The share of O replaced by N at which CaZn3O4 (Amm2) reaches a given lattice parameter a

This part of the data set asks at which share of O replaced by N the lattice parameter a of CaZn3O4 (Amm2) reaches 3.3447 Å, within 0.0030 Å. The answer comes from calculations with PBEsol in Quantum ESPRESSO. Within this data set, results can only be looked up at 0, 6.25, 12.5 and 25 %.

Starting at 12.5 %, the calculation gives 3.3304 Å. This is too low. With one run it is not yet clear which way to go, so a second run is made at 25 %. It gives 3.2990 Å. The last two runs define a straight line that meets the target at about 6.8 %. The nearest setting available is 6.25 %, where the calculation gives 3.3449 Å. This meets the target of 3.3447 Å within the tolerance. The search took three runs in total.